**Finding a crystal with a chosen Young's modulus among crystals of space group P-6m2**

This section describes a search over 9 crystals of space group P-6m2. The target is a Young's modulus of 119.1 GPa, with a tolerance of 10.0 GPa, and each Young's modulus is computed with PBEsol in the unnamed code, one candidate at a time.

Earlier calculations provide the mean nearest-neighbour distance of every candidate, as summarized in the following table.

```
candidate	mean nearest-neighbour distance (Å)
HfTiN2	2.17
TaMo2CN2	2.18
MgTi4InC2	2.34
In2Ni3Ag	2.57
AlInP2	2.46
Nb2AsP	2.55
La6InAg	3.30
TiAl2W3C2	2.27
ScAlIn2O6	2.00
```

In crystals of space group P-6m2, as earlier results show, the Young's modulus mostly decreases as the mean nearest-neighbour distance becomes larger. This served as our guide in the search. First we calculate HfTiN2 and obtain 399.1 GPa. Since the value is too high, the next choice is In2Ni3Ag, with a larger mean nearest-neighbour distance of 2.57 Å. Its result is 126.6 GPa. This is within the tolerance of the target value, so this crystal is the one we wanted and no further candidates need to be checked.